# Determination of the pressure that gave NbO2 (I4_1/a) the wanted volume per atom

At which pressure does the volume per atom of NbO2 (I4_1/a) come to 11.573 Å³, within 0.010 Å³? PBEsol calculations in VASP were used to find out. No runs could be made outside the settings 0, 1.5, 3 and 6 GPa.

The first run, at 6 GPa, gave 11.285 Å³. It was known that pressure lowers the volume per atom. As the current value was too low, the search moved to 1.5 GPa, which gave 11.503 Å³. By linear estimate from the two latest runs, the target lay near 0.1 GPa. The next run used 0 GPa and gave 11.577 Å³. That value lay within the tolerance, and the search was closed.